Screening crystals of three elements for a given density

The aim is to find, among 12 crystals of three elements, a crystal with a density of 5.148 g/cm³, to within 0.200 g/cm³. Each candidate is calculated in turn with PET-OMat-S in UPET 0.3.1.

Each candidate's mean atomic mass is known in advance. The table gives it.

| candidate | structure | mean atomic mass (u) |
|---|---|---|
| Si9Ge2Sn | Cm | 43.06 |
| NiCuPt | P3m1 | 105.77 |
| Al6GaIn | Immm | 43.30 |
| TaCuS3 | Amm2 | 68.14 |
| GeSn5C4 | Imm2 | 71.42 |
| CaCu2Si2 | I4/mmm | 44.67 |
| In5Sb4P | R3m | 109.21 |
| LaFe2Ge2 | I4/mmm | 79.17 |
| MnFeNi | P3m1 | 56.49 |
| ScBN2 | C2/m | 20.95 |
| SiSnC2 | R3m | 42.70 |
| Mg4ZnPd | C2/m | 44.84 |

Within crystals of three elements, earlier results link a higher mean atomic mass to a higher density in most cases. I let this steer the search.

The first candidate is ScBN2, and its density comes out as 3.717 g/cm³.

Too low. I pick SiSnC2, with a higher mean atomic mass of 42.70 u, and get 5.302 g/cm³.

The result is close enough to 5.148 g/cm³. I take this crystal as the answer.